Goal: a maximum zone-centre phonon frequency without LO shift of 252 cm⁻¹, within 7 cm⁻¹, among 10 crystals of space group Cm that contain selenium. Candidates are run singly with PET-OMAD-S in UPET. The candidates and their volumes per atom, from earlier calculations:

| candidate | volume per atom (Å³) |
|---|---|
| Cd2Hg6SeS7 | 25.6 |
| Sn4Te2SeS5 | 25.5 |
| Mg6TeSe2S3 | 25.3 |
| Cd6HgTe6Se | 33.4 |
| Sn4Se3S5 | 24.1 |
| Sc3SbTe5Se | 28.7 |
| Cu2HgPbSeS3 | 22.4 |
| TiSn3Se4S4 | 23.7 |
| Al4Te2SeS | 23.9 |
| ZnCd6Te6Se | 32.4 |

The choice is guided by earlier results for crystals of space group Cm that contain selenium: where the volume per atom is larger, the maximum zone-centre phonon frequency without LO shift is mostly lower.

First run: Al4Te2SeS, giving 433 cm⁻¹. To bring the value down, ZnCd6Te6Se (volume per atom 32.4 Å³, so larger) is tried: 180 cm⁻¹. Estimating linearly, the target corresponds to a volume per atom of about 30.0 Å³. Sc3SbTe5Se, at 28.7 Å³, is run next and gives 252 cm⁻¹. This is close enough to 252 cm⁻¹. The crystal sought has been found after three runs.